**Matching a required minimum direct gap within a set of crystals that contain zinc**

For 12 crystals that contain zinc, the aim is to find one with a minimum direct gap of 4.9 eV (tolerance 0.2 eV). The minimum direct gap was obtained one candidate at a time, using PBEsol0 in the unnamed code. Geometries were taken from a previous relaxation with PBEsol.

The mean atomic mass is already known for every candidate and is listed below.

\begin{tabular}{lr}
\hline
candidate & mean atomic mass (u) \\
\hline
Zn2SeS (P3m1) & 60.4 \\
Zn3CdSn2O8 (Pm) & 48.1 \\
Zn3CdTe4 (P-4m2) & 102.4 \\
ZnCd2HgSe4 (Cm) & 100.8 \\
ZnHg4Te4Se (R3m) & 145.7 \\
Mg3ZnO4 (Cmmm) & 25.3 \\
ZnCr2O4 (I4\_1/amd) & 33.3 \\
Mg3ZnO4 (P4/mmm) & 25.3 \\
Mg3ZnO4 (R-3m) & 25.3 \\
MgZn4O5 (R3m) & 36.6 \\
ZnCdO2 (P3m1) & 52.4 \\
Mg3ZnO4 (Pm-3m) & 25.3 \\
\hline
\end{tabular}

Since earlier results for crystals that contain zinc show that a smaller minimum direct gap is mostly found together with a higher mean atomic mass, the candidates were chosen accordingly.

The first candidate is Zn3CdTe4, for which a minimum direct gap of 2.7 eV is obtained. This is too low, so a crystal with a lower mean atomic mass is taken next: Zn2SeS, with a mean atomic mass of 60.4 u. It gives 3.3 eV. As the result is below the target, Mg3ZnO4 (Cmmm) was chosen next for its lower mean atomic mass (25.3 u). This gives 6.0 eV. The linear estimate based on the last two points gives a mean atomic mass of about 39.6 u. Among the candidates not yet calculated, MgZn4O5 is closest at 36.6 u. It gives 3.3 eV. A linear estimate from the last two results places the target near a mean atomic mass of 29.9 u. The closest remaining candidate is ZnCr2O4, at 33.3 u, which gives 5.0 eV. With the target of 4.9 eV matched within tolerance, the search ends at this crystal after five runs.